Calculations with PBEsol, carried out in VASP for one candidate after another, are used to find which of 12 crystals of space group C2/m has a volume per atom of 27.4 Å³ within 0.7 Å³. Each candidate's mean atomic mass is known beforehand and appears in the table below.

| candidate | mean atomic mass (u) |
|---|---|
| LuY5Ta2O14 | 54.8 |
| CoPt | 127.0 |
| Cr3SnO8 | 33.6 |
| Ni2RhTe4 | 104.4 |
| CsCrBr3 | 84.9 |
| AlCo2Ni | 50.9 |
| Hf4CuAg | 147.6 |
| Ca2Ti2MnO8 | 27.6 |
| Na2MgGeO4 | 25.9 |
| Hg2Sn2Te3Se | 137.5 |
| CaP3 | 33.2 |
| Zr4HfN5 | 61.3 |

Within crystals of space group C2/m, earlier results show the volume per atom mostly rising as the mean atomic mass does, so that a higher mean atomic mass points to a larger volume per atom. This guides the selection.

For Na2MgGeO4, the first candidate, the calculation gives 10.3 Å³. Being too low, the value points to a higher mean atomic mass. Accordingly, Hg2Sn2Te3Se (137.5 u) is calculated next, giving 27.7 Å³. That matches the target of 27.4 Å³ within the tolerance, so this is the crystal that was looked for.